This search determined the biaxial strain in the (001) plane at which the in-plane stress of LiH (rock salt) equalled -2.3 GPa within 0.2 GPa, using PBEsol in Quantum ESPRESSO. Calculations could be carried out only at -2, -1, +1 and +2 %.

The search began at +2 %, where the calculation gave 1.8 GPa. The value so far was too high. Since more stretching needs more tensile stress, the next run used -1 %, which gave -1.0 GPa. The straight line through the two most recent results crossed the target near -2.4 %. At -2 %, the nearest available setting, the result was -2.2 GPa. The result lay within the tolerance around the target of -2.3 GPa, so no further run was made.